In this part I wanted to find out at which biaxial strain in the (001) plane the band gap of LaScAl2O6 (Imm2) reaches 3.68 eV, within 0.01 eV. To answer this I ran calculations with PBEsol in Quantum ESPRESSO 7.5. My calculations are limited to the settings -1.6, -0.8, 0, +0.8 and +1.6 %.

My first run, at +1.6 %, gave 3.77 eV. Since I had started at one end of the range and the result was too high, I could only move in one direction. I chose +0.8 % next, and it gave 3.75 eV. From a linear estimate based on the last two runs, the target should be at about -2.00 %. I ran the closest available setting, -1.6 %, and got 3.64 eV. A straight line through the last two runs reaches the target at about -0.73 %. The nearest setting I could use was -0.8 %, and it gave 3.68 eV. Since this lies within the tolerance, I took it as the final result and stopped.

I have collected every run in the following table, keeping the order in which they were done.

```
strain (%),band gap (eV)
1.6,3.77
0.8,3.75
-1.6,3.64
-0.8,3.68
```